**A target density among crystals that contain phosphorus**

The search here runs through 11 crystals that contain phosphorus, looking for a density of 4.284 g/cm³ within 0.080 g/cm³. Each candidate is calculated in turn with PET-OMat-S, using UPET 0.3.1.

Each candidate comes with a known mean atomic mass, shown in the following table.

| candidate | structure | mean atomic mass (u) |
|---|---|---|
| SrTiNi2P2 | R3m | 52 |
| K6SbPTe8 | Amm2 | 88 |
| LiCuPO4 | R-3 | 24 |
| SnPN3 | Amm2 | 38 |
| In4Sb2AsP | Pm | 101 |
| B3P2N | Cmc2_1 | 18 |
| NaFeP2S7 | C2 | 33 |
| CuPbP2 | I-42d | 83 |
| InBP2 | P3m1 | 47 |
| In4SbAs2P | Cm | 95 |
| AlGa2P2N | P3m1 | 40 |

Previous results offer a hint for crystals that contain phosphorus: where the mean atomic mass is higher, the density is mostly higher too.

A calculation for AlGa2P2N opens the search and yields 3.806 g/cm³.

Below the target, then. Next in line is InBP2, chosen for its higher mean atomic mass of 47 u, and it gives 4.298 g/cm³.

That matches the target of 4.284 g/cm³, so this crystal is the one sought.